# Finding the pressure that gives Si3N4 (P6_3/m) the desired band gap

The search described below seeks the pressure at which Si3N4 (P6_3/m) has a band gap of 4.293 eV, within 0.010 eV, with every run done with PBEsol in VASP 6.6.1. Runs are available at 0, 5, 10 and 20 GPa and at no other settings, which means the setting in question can only be one of these.

The first run, at 20 GPa, gives 4.392 eV.
With the first run placed at an extreme setting and its result too high, the remaining choices all lay on one side of it. The search therefore continued with 5 GPa, and the result there was 4.238 eV.
Drawing a straight line through the two most recent points puts the target at roughly 10.4 GPa, and the run at 10 GPa, the nearest available setting, yields 4.295 eV.
Since the value is within the tolerance, the search ends at this run, having used three runs in total.